Among 11 point defects in crystals that contain sulfur, I want one whose change in volume per atom is −1.8 %, within 0.2 %. I run SevenNet-0+D3(BJ) in SevenNet, one candidate after another. Known distances to the site's neighbours of the candidates, from earlier calculations:

```
candidate	crystal structure	defect	mean distance to neighbours (Å)
Rb2S	antifluorite	6.25% I	3.65
Zn2CdHgS4	P3m1	Al-doped, cell of 32 atoms	2.30
WMoTe2S2	P3m1	P-doped, cell of 36 atoms	2.47
GaIn3Se3S	P3m1	Te-doped, cell of 32 atoms	2.81
Ga4In4Se7S	Pm	25% Pb	2.76
ZrHfSe2S2	P3m1	As-doped, +1% biaxial strain in the (0001) plane, cell of 24 atoms	2.68
WMo3Se2S6	P3m1	16.7% P	2.44
BiSBr	Pnma	Sn-doped, cell of 24 atoms	2.86
SiS2	P2_1/c	B-doped, cell of 36 atoms	1.94
IrS2	Pnma	P-doped, cell of 48 atoms	2.31
SbSI	Pnma	Bi-doped, cell of 24 atoms	2.76
```

My choice follows earlier results for point defects in crystals that contain sulfur, in which the change in volume per atom is mostly larger where the distance to the site's neighbours is larger.

The first calculation, for Sn-doped BiSBr, gives 0.0 %.

The result is above the target, so the next pick has a smaller distance to the site's neighbours. That is WMo3Se2S6 with 16.7% P, with 2.44 Å, and it gives −0.9 %.

The last two results, joined by a straight line, point to a distance to the site's neighbours of about 2.02 Å. I pick B-doped SiS2, at 1.94 Å, and get −1.9 %.

That matches −1.8 %, so the search ends here.